Which number of layers gives WS2 (P6_3/mmc) the right minimum direct gap

So, for WS2 (P6_3/mmc): which number of layers brings its minimum direct gap to 2.00 eV, to within 0.01 eV? We'll work it out with LDA, using GPAW. Keep in mind that the choices are 1, 2, 3 and 4 layers. We can't do a run at any other setting.

We start at 4 layers and get 1.91 eV.

Too low on the first try, and that was at the end of the range, so there is nothing further in that direction. We go to 3 layers, which comes out at 1.92 eV.

Right direction, not enough. Next we try 2 layers, further along, and get 1.94 eV.

Good direction, so we keep going to 1 layer, which gives 1.99 eV.

This is close enough to 2.00 eV, within the tolerance, so the search is done after four runs.

All the runs we just went through are collected below, in the order they were made.

| layers | minimum direct gap (eV) |
|---|---|
| 4 | 1.91 |
| 3 | 1.92 |
| 2 | 1.94 |
| 1 | 1.99 |